Adjusting biaxial strain in the (100) plane to reach a chosen in-plane stress in SiGeO4 (Cmmm)

Target: an in-plane stress of -3.02 GPa for SiGeO4 (Cmmm), within 0.60 GPa. To get there, the biaxial strain in the (100) plane is changed and each run is calculated in SIESTA with PBE. The available settings are -1, -0.5, +0.5 and +1 %, and no others can be run.

First run at +0.5 %: 2.95 GPa. Current value too high. As more stretching needs more tensile stress, -1 % is the setting to try now. It gives -6.43 GPa. Drawing a straight line through the two latest results points to roughly -0.45 %. At -0.5 %, the nearest setting, the value is -3.12 GPa. Target reached, and the search ends after three runs.